# Searching crystals of space group C2 for a given volume per atom

One of 8 crystals of space group C2 is to be found whose volume per atom is 30.4 Å³, to within 0.4 Å³. PBE calculations in VASP treat one candidate at a time.

Known beforehand is the mean atomic mass of every candidate:

| candidate | mean atomic mass (u) |
|---|---|
| AlGa3Sb4 | 90 |
| Mg5NiS6 | 31 |
| Al5P2 | 28 |
| Mg3CdSe4 | 63 |
| CaH5 | 8 |
| LiCl | 21 |
| Si2Sn | 58 |
| Zn4S3O | 47 |

Earlier results for crystals of space group C2 show that those with a higher mean atomic mass mostly have a larger volume per atom. This guides the choice.

The search starts with CaH5, which gives 8.1 Å³. The value falls short of the target, so the choice moves to a higher mean atomic mass. AlGa3Sb4 (90 u) gives 30.1 Å³. The search is over: this is the crystal sought. Total: two runs.